# Finding the strain along [0001] under uniaxial stress that gives Th2Sn3Bi3 (R-3m) a chosen transverse strain

Our goal: tune the strain along [0001] under uniaxial stress until the transverse strain of Th2Sn3Bi3 (R-3m) comes to -0.655 %, to within 0.080 %. Each run is a PET-OMat-S calculation done in UPET. The list of possible settings is short: -3, -1.5, +1.5 and +3 %. Nothing outside that list can be run.

The first run is at -1.5 %, and it gives 0.478 %. Here the physics tells us where to go: a crystal that is stretched in one direction usually shrinks across it. Our value is too high, so we step to +1.5 % and get -0.421 %.

That step went the right way but not far enough, so we go on to +3 %. It gives -0.810 %. The target lies between the results for +1.5 % and +3 %, which are neighbouring settings, but neither result is within the tolerance. The closest is +3 %, with -0.810 %. A straight line between the two results reaches -0.655 % at about +2.4 %.